# Among crystals that contain magnesium, one with the right formation energy

One by one, 12 crystals that contain magnesium can be calculated with LDA in VASP 6.6.1. The question is which of them has a formation energy of −2.84 eV/atom, within 0.10 eV/atom.

The table shows the mean nearest-neighbour distance for every candidate, taken from earlier calculations.

```
candidate             mean nearest-neighbour distance (Å)
MgO (Pm-3n)                                        1.9551
Mg2ZnO3 (P3m1)                                     1.9521
MgZn2S3 (P3m1)                                     2.3146
MgHfBi2 (R-3m)                                     2.9536
MgSn2I3Br3 (P-31m)                                 2.8193
LaMgSi (I4_1md)                                    2.7920
MgZn3Cd2O6 (P3m1)                                  1.9747
MgWO4 (P2/c)                                       1.8721
Mg4Sb2Se (P4/mmm)                                  2.7976
MgMn2BiSb (P3m1)                                   2.5643
MgZn5O6 (P3m1)                                     1.9501
Mg2Ni (antifluorite)                               2.5947
```

A pattern from earlier results for crystals that contain magnesium helps here: those whose mean nearest-neighbour distance is larger mostly have a formation energy that is higher.

First up is MgHfBi2, which gives −0.13 eV/atom.

The value is above the target, so the next choice is MgO, with a smaller mean nearest-neighbour distance of 1.9551 Å, and it gives −2.89 eV/atom.

After two runs, MgO delivers −2.89 eV/atom, which meets the target of −2.84 eV/atom.